The question addressed here is which strain along [100] under uniaxial stress gives LiHO (P4/nmm) a uniaxial stress of 1.04 GPa, with a tolerance of 0.10 GPa. The answer is obtained from PBE+D3(BJ) calculations in VASP 6.6.1. Runs can be carried out at -1.5, -0.75, +0.75 and +1.5 % only.

At -1.5 %, the starting point, the calculation returns -1.05 GPa.

At this stage the result is too low. It is known that more stretching needs more tensile stress. The search therefore moves to +0.75 %, where the calculated value is 0.51 GPa.

The straight line through the two latest results crosses the target at about +1.51 %. Accordingly, the next run is made at +1.5 %, the closest available setting. It gives 1.02 GPa.

This value agrees with the target of 1.04 GPa within the tolerance, so no further run is required.